The question was which of 10 crystals that contain chromium has a density of 4.645 g/cm³, within 0.300 g/cm³. We calculated the density for one candidate at a time with PBEsol in VASP. The candidates and their already known mean atomic masses were as follows.

```
candidate         mean atomic mass (u)
CrPdO2 (C2/m)                     47.6
Ta3Cr5 (P4/mmm)                  100.4
CrPO5 (P4/n)                      23.3
Cr2WMoSi8 (P-1)                   50.7
Cr3AlB4 (Pmmm)                    28.3
CrP2 (C2/m)                       38.0
CrMoO6 (Pmm2)                     30.5
CrWN (P4/nmm)                     83.3
HfTi4CrN6 (P3m1)                  42.2
Cr2CoO4 (spinel)                  32.4
```

We used a trend from earlier results for crystals that contain chromium: those with a higher mean atomic mass mostly have a higher density.

A first calculation for Cr2WMoSi8 gave 6.718 g/cm³. This was too high, so a crystal with a lower mean atomic mass came next: Cr2CoO4, whose mean atomic mass is 32.4 u. It gave 5.297 g/cm³. Joining the last two results by a straight line gave a mean atomic mass of about 24.0 u. We took CrPO5, the nearest remaining candidate at 23.3 u, and got 3.209 g/cm³. The last two results, on a straight line, pointed to a mean atomic mass of about 29.6 u. Among those left, CrMoO6 (30.5 u) was nearest. Its result was 3.682 g/cm³. The search ended without a match. Based on the results so far and the rule that guided the search, the wanted crystal should have had a mean atomic mass between 30.5 u and 32.4 u, but none of the untried candidates fell in that range. The closest result was that of Cr2CoO4, at 5.297 g/cm³.